Finding the biaxial strain in the (0001) plane that gives Ta2Co9Mo (R3m) a target volume per atom

For Ta2Co9Mo (R3m) we ask which biaxial strain in the (0001) plane gives a volume per atom of 12.214 Å³ within 0.030 Å³. The answer comes from a series of MACE-MPA-0 calculations carried out in MACE 0.3.16. The available settings are -1.6, -0.8, 0, +0.8 and +1.6 %, and no others can be used for a run.

At -0.8 %, the starting point, the result is 11.838 Å³.
So far the result is too low. We know that stretching a crystal usually gives it more volume, and this tells us which side to move to. The next setting is +0.8 %, and it gives 12.091 Å³.
Drawing a straight line through the last two points, we expect the target at about +1.58 %. At +1.6 %, the nearest setting we can use, the result is 12.216 Å³.
That is within the tolerance, and the search ends here.